### Finding the share of S replaced by Se that gives WS2 (R3m) a chosen volume per atom

Calculations with PBE+D3(BJ) in VASP are used to find the share of S replaced by Se at which WS2 (R3m) has a volume per atom of 17.979 Å³. A deviation of up to 0.100 Å³ is accepted. The available settings are 0, 25, 50, 75 and 100 %, and no others can be run.

The first setting is 100 %, and it gives 19.884 Å³. An end setting was tried first, and the value it gave lies above the target. The remaining candidates are therefore all on one side. 75 % is next and yields 19.290 Å³.

A linear estimate from the last two runs points to about 20 %. The closest setting on offer is 25 %. It gives 17.990 Å³. This result is close enough to the target, so no further run is needed.